The in-plane stress of AlGaSbAs (R3m) as a function of the biaxial strain in the (0001) plane

At what biaxial strain in the (0001) plane does the in-plane stress of AlGaSbAs (R3m) come to −3.1 GPa, within a tolerance of 0.5 GPa? This is settled by calculations at the PBEsol level in the unnamed plane-wave code. Calculations are, however, available only at -3, -1.5, +1.5 and +3 %, so the answer must be drawn from these settings alone.

The first run, at −1.5 %, gives −2.2 GPa. −3 % is the setting taken next. The reasoning is straightforward: the value is at present too high, and more stretching needs more tensile stress. At −3 % the calculation gives −4.5 GPa. Between the neighbouring settings −3 % and −1.5 % the result passes through the target of −3.1 GPa, but neither setting brings it within the tolerance. The nearest result is that of −1.5 %, namely −2.2 GPa. Interpolating linearly, the target would be reached at approximately −2.1 %.